**Screening crystals that contain selenium for a given minimum optical phonon frequency**

The question is which of 12 crystals that contain selenium has a minimum optical phonon frequency within 2.0 cm⁻¹ of 60.3 cm⁻¹. Calculations with PBEsol in Quantum ESPRESSO are made for one candidate after another. Each candidate's mean atomic mass is already available. The values are given below.

| candidate | mean atomic mass (u) |
|---|---|
| ZnHgSeS (P3m1) | 94.3 |
| Al3CuP2Se2 (P-4m2) | 45.5 |
| Zn2HgTe2Se (I-4m2) | 110.9 |
| MgZnTeSe (R3m) | 74.1 |
| InCuSe2 (P-4m2) | 84.1 |
| Mg2HgTe2Se (I-4m2) | 97.2 |
| Zn4Te2SeS (P-42m) | 78.5 |
| BeCdSeS (Pmm2) | 58.1 |
| MnSe (NiAs type) | 67.0 |
| Hg3SeS2 (Imm2) | 124.1 |
| Mg3Se2S (P3m1) | 43.8 |
| Hg5Te3Se2 (I-4m2) | 154.4 |

The choice of candidates rests on earlier results for crystals that contain selenium. In these, the minimum optical phonon frequency is mostly lower where the mean atomic mass is higher.

Beginning with Hg5Te3Se2, the calculated minimum optical phonon frequency is 15.3 cm⁻¹. A result that is too low calls for a lower mean atomic mass. The candidate Zn2HgTe2Se has 110.9 u. It yields 25.1 cm⁻¹. Being below the target, this calls for a candidate with a lower mean atomic mass. Zn4Te2SeS, at 78.5 u, gives 59.3 cm⁻¹. With 59.3 cm⁻¹, Zn4Te2SeS lies within the tolerance. This took three runs.